We are looking for a crystal with an elastic constant C11 of 469 GPa, give or take 10 GPa, among 12 crystals that contain nitrogen. Each candidate is calculated in turn with MACE-MPA-0, using MACE 0.3.16.

From earlier work, the formation energy of each candidate is as follows.

\begin{tabular}{lrr}
\hline
candidate & structure & formation energy (eV/atom) \\
\hline
VCdN2 & R-3m & -0.258 \\
TaNb2CN2 & P3m1 & -0.765 \\
MgGePN & P3m1 & -0.456 \\
Zr3HfN4 & I4/mmm & -1.763 \\
TiNb2N3 & P-6m2 & -1.209 \\
MgGeN2 & P-6m2 & -0.255 \\
ZrHf5N6 & P4/mmm & -1.804 \\
Al5InAsN5 & P3m1 & -0.921 \\
Zr3CN2 & P-3m1 & -1.497 \\
ZrHf2Nb3N6 & P3m1 & -1.399 \\
Y2AlGa2N5 & R-3m & -0.804 \\
TaCrWN3 & P3m1 & -0.548 \\
\hline
\end{tabular}

Previous results suggest that, for crystals that contain nitrogen, the elastic constant C11 is mostly lower where the formation energy is higher. Candidates are picked with this in mind.

The calculation for VCdN2, the first candidate, gives 262 GPa. Since that is too low, Al5InAsN5 is run next for its lower formation energy (-0.921 eV/atom). It gives 216 GPa. Al5InAsN5 does not follow the rule of thumb: its result is further from the target. Formation energy alone is not enough to guide the choice, and we go on. Since that is too low, Zr3HfN4 is run next for its lower formation energy (-1.763 eV/atom). It gives 493 GPa. Since that is too high, Zr3CN2 is run next for its higher formation energy (-1.497 eV/atom). It gives 468 GPa. That is the one. Four runs in all.